We want the mean nearest-neighbour distance of ZnHgI4 (P-4m2) to come to 2.743 Å, give or take 0.001 Å, and we look for the biaxial strain in the (001) plane that does this. Each run is a PBE+D3(BJ) calculation in VASP 6.6.1. We can only run the calculation at the following settings: -2.4, -1.2, 0, +1.2 and +2.4 %.

We start at 0 % and obtain 2.737 Å. The current value is too low, and since stretching a crystal usually moves its atoms apart, we choose +2.4 % for the next run. It yields 2.748 Å.

From the last two runs, a straight line suggests +1.3 %. We take the nearest available setting, +1.2 %, and obtain 2.743 Å. The target is met at +1.2 %, where the result is 2.743 Å. In all we needed three runs.